Screening crystals that contain titanium for a given density of states near the Fermi level

The task is to find a density of states near the Fermi level of 0.338 states/eV per atom, within 0.008 states/eV per atom, among 8 crystals that contain titanium. Candidates are calculated one at a time using PBEsol in VASP. Below is the mean nearest-neighbour distance of each candidate, as obtained in earlier calculations.

| candidate | mean nearest-neighbour distance (Å) |
|---|---|
| Hf2TiN3 (P-3m1) | 2.19 |
| TiTa2Cr2C5 (I4/mmm) | 2.07 |
| Ti3FeS6 (R-3) | 2.31 |
| HfTiSiN (R3m) | 2.27 |
| SrHfTi2O6 (R32) | 2.01 |
| TiC2 (P6/mmm) | 1.83 |
| YScTi2O6 (P-3m1) | 2.02 |
| Ti2N (rutile) | 2.06 |

Candidates are chosen using a trend seen in earlier results for crystals that contain titanium. Those with a larger mean nearest-neighbour distance mostly show a higher density of states near the Fermi level. We begin with Ti2N, which gives 0.477 states/eV per atom. Too high. The next choice is TiC2, whose mean nearest-neighbour distance of 1.83 Å is smaller, and its result is 0.333 states/eV per atom. This crystal falls within the tolerance and is therefore the match. The search took two runs.